## Pressure as a handle on the lattice parameter b of Al4CuPt (Cmmm)

Here's a search for the pressure at which Al4CuPt (Cmmm) has a lattice parameter b of 8.154 Å (tolerance 0.010 Å). All runs are PET-MAD-S 1.6, done in UPET. For reference, the setup only allows runs at 0, 3, 6, 9 and 12 GPa.

The first setting tried is 6 GPa, which gives 8.254 Å.

The current value is too high, and pressure usually shortens the lattice parameters. That makes 12 GPa the sensible next step. It gave 8.154 Å. That's within the tolerance, so the search is done.